The search covers 12 crystals of space group R3 that contain phosphorus. Goal: a mean nearest-neighbour distance of 2.44 Å, within 0.03 Å. Each candidate is run separately with PBE in GPAW. Candidates with their known mean atomic mass:

| candidate | mean atomic mass (u) |
|---|---|
| InB2P3 | 38.2 |
| In8As7P | 92.1 |
| AlGa5As4P2 | 61.4 |
| Sn3PO4F3 | 46.2 |
| NaLiNbPS6 | 34.6 |
| Al8AsP7 | 31.7 |
| Cu3PO4F3 | 31.1 |
| In8AsP7 | 75.6 |
| TaMnMoP3 | 70.8 |
| TaNbMoP3 | 77.1 |
| Li2NbPS6 | 33.0 |
| Co3PO4F3 | 29.9 |

The choice rests on earlier results for crystals of space group R3 that contain phosphorus. There, the mean nearest-neighbour distance is mostly larger where the mean atomic mass is higher.

First up: Sn3PO4F3. Result: 1.86 Å. Below target, so In8As7P is chosen for its higher mean atomic mass of 92.1 u. It yields 2.63 Å. Linear estimate from the last two results: a mean atomic mass near 80.8 u. Of the remaining candidates, TaNbMoP3, at 77.1 u, comes nearest. Result: 2.51 Å. A straight line through the last two results puts the target at a mean atomic mass of about 68.4 u. Closest among those left is TaMnMoP3 (70.8 u), which gives 2.42 Å. At 2.42 Å, TaMnMoP3 is close enough to 2.44 Å. This took four runs in all.